# Selection from crystals that contain antimony for a given Debye temperature

Goal: among 12 crystals that contain antimony, one with a Debye temperature of 258.3 K, within 7.0 K. Candidates run one by one with PET-OMAD-S in UPET.

Known mean atomic mass of the candidates:

| candidate | structure | mean atomic mass (u) |
|---|---|---|
| Al3Ga3Sb5As | P3m1 | 81.15 |
| In3Sb2As | I-4m2 | 110.48 |
| Al2GaSb2N | Imm2 | 63.54 |
| Ga8Bi2SbP5 | R3m | 78.27 |
| SrCaSbI | Pmmm | 94.09 |
| AlGa2SbAs2 | I-4m2 | 73.01 |
| CdAgSb | half-Heusler | 114.01 |
| NaSbO3 | R-3 | 38.55 |
| RbSb2 | cubic Laves | 109.66 |
| Al3SbAsP | P3m1 | 51.43 |
| Ta2SbPS2 | Cm | 96.46 |
| Mg3Sb | Cu3Au type | 48.67 |

Earlier results for crystals that contain antimony show that those with a higher mean atomic mass mostly have a lower Debye temperature. This guides the choice.

Beginning with SrCaSbI, the result is 205.1 K. That is too low, so the next candidate has a lower mean atomic mass: Ga8Bi2SbP5, with 78.27 u. It gives 260.7 K. This crystal lies within tolerance of the target, and the search is complete.